Tuning the density of WMoTeSe3 (P3m1) by strain along [1-100] under uniaxial stress

The question is which strain along [1-100] under uniaxial stress gives WMoTeSe3 (P3m1) a density of 8.632 g/cm³, within 0.008 g/cm³. It was answered by calculations with PBE+D3(BJ) in VASP. Calculations are available only at the following settings: -2.25, -1.5, -0.75 and 0 %.

At -1.5 %, the starting point, the result is 8.649 g/cm³.

The value so far is too high. Since stretching a crystal usually lowers its density, the next setting to try is -0.75 %, which gives 8.607 g/cm³.

The search ends without a match. Settings -1.5 % and -0.75 % sit next to each other and bracket the target of 8.632 g/cm³, yet both miss it by more than the tolerance. Of the two, -1.5 % comes closest at 8.649 g/cm³, and linear interpolation puts the target at roughly -1.20 %.